I want to know at which biaxial strain in the (0001) plane the minimum optical phonon frequency of Sb (R-3m) reaches 91 cm⁻¹, within 1 cm⁻¹. I answer this with PBE calculations in CP2K 2026.2. The available runs cover -1, 0, +1 and +2 % and nothing in between.

At 0 % the result is 106 cm⁻¹. That is too high, and one run does not tell me which way to go, so I try −1 % next. It gives 112 cm⁻¹.

By a linear estimate from the last two runs, the target lies near +2.5 %. I run the closest available setting, +2 %, and get 91 cm⁻¹. That is close enough, so no further runs were needed.

All runs described above are listed below in the order I made them.

```
strain (%)	min. optical phonon at Γ (cm⁻¹)
0	106
-1	112
2	91
```